Our goal is a maximum gap near the Fermi level of 0.509 eV, within 0.010 eV, among 8 rhenium-doped crystals. We compute the maximum gap near the Fermi level of one candidate after another with PBE+D3(BJ) in GPAW 26.7.0.

The table lists the change in volume per atom of every candidate, taken from earlier calculations.

| candidate | crystal structure | defect | change in volume (%) |
|---|---|---|---|
| WMoTeS3 | P3m1 | Re-doped, cell of 24 atoms | -0.9 |
| Mo2Se3S | P3m1 | Re-doped, cell of 24 atoms | -1.4 |
| WMo3S8 | Pmm2 | Re-doped, cell of 24 atoms | -0.9 |
| Mo4Te3Se2S3 | P3m1 | Re-doped, cell of 36 atoms | -0.6 |
| WMoSe4 | P-6m2 | Re-doped, cell of 24 atoms | -1.0 |
| WSeS | P6_3mc | Re-doped, cell of 24 atoms | -1.0 |
| MoSeS | P-3m1 | Re-doped, −3% biaxial strain in the (0001) plane, cell of 24 atoms | -0.4 |
| Mo2SeS3 | P-6m2 | Re-doped, cell of 36 atoms | -0.7 |

For rhenium-doped crystals, earlier results link a larger change in volume per atom to a smaller maximum gap near the Fermi level in most cases. We let this steer the search.

Our first choice, Re-doped Mo2SeS3, yields 0.231 eV. Since the value lies below the target, we move to a smaller change in volume per atom and take Re-doped Mo2Se3S, at -1.4 %. It yields 0.516 eV. This is the crystal we are looking for, so the search stops here.